Among 8 potassium vacancies in crystals that contain oxygen, find one with a defect formation energy of 3.0 eV to within 0.1 eV. Each candidate needs its own SevenNet-l3i5 calculation in SevenNet. We start from known values. Earlier calculations give the maximum shift of a host atom listed here for each candidate.

```json
[
  {"candidate": "K2O", "crystal structure": "antifluorite", "defect": "K vacancy, cell of 47 atoms", "max. shift of a host atom (Å)": 0.298},
  {"candidate": "K2TaNbO6", "crystal structure": "Fm-3m", "defect": "K vacancy, cell of 29 atoms", "max. shift of a host atom (Å)": 0.053},
  {"candidate": "KNa2AuO2", "crystal structure": "Pnnm", "defect": "K vacancy, cell of 23 atoms", "max. shift of a host atom (Å)": 0.164},
  {"candidate": "KPd2O3", "crystal structure": "R-3m", "defect": "K vacancy, cell of 23 atoms", "max. shift of a host atom (Å)": 0.064},
  {"candidate": "KNaTiO3", "crystal structure": "C2/c", "defect": "K vacancy, cell of 35 atoms", "max. shift of a host atom (Å)": 0.175},
  {"candidate": "KYSO", "crystal structure": "Pmm2", "defect": "K vacancy, cell of 31 atoms", "max. shift of a host atom (Å)": 0.360},
  {"candidate": "K3TaNb2O9", "crystal structure": "Amm2", "defect": "K vacancy (site 1 of 2), cell of 29 atoms", "max. shift of a host atom (Å)": 0.040},
  {"candidate": "KNbO3", "crystal structure": "P4mm", "defect": "K vacancy, cell of 29 atoms", "max. shift of a host atom (Å)": 0.104}
]
```

Among potassium vacancies in crystals that contain oxygen, a larger maximum shift of a host atom mostly goes with a lower defect formation energy. We use this to choose the next candidate. Start with the K vacancy in K2O. The calculated defect formation energy is 0.8 eV. This is below the target. Next comes the K vacancy in KPd2O3, whose maximum shift of a host atom is smaller: 0.064 Å. It gives 3.1 eV. This is the crystal we were looking for.